The maximum atomic spin moment of Fe3Co3Si2 (R3m) as a function of biaxial strain in the (0001) plane

At which biaxial strain in the (0001) plane does the maximum atomic spin moment of Fe3Co3Si2 (R3m) reach 2.78 μB, within 0.01 μB? This is answered here by calculations with LDA in CP2K 2026.2. The structures used here come from an earlier relaxation with PBEsol. For reference, the available settings are -4.5, -3, -1.5 and 0 %, and no others.

A first run is made at 0 %. The result is 2.86 μB. A value above the target at the outermost setting leaves settings on one side only. The next, -1.5 %, yields 2.84 μB.

Since the change was in the right direction but too small, we continue to -4.5 %, which yields 2.78 μB. The result meets the target within the tolerance, which ends the search after three runs.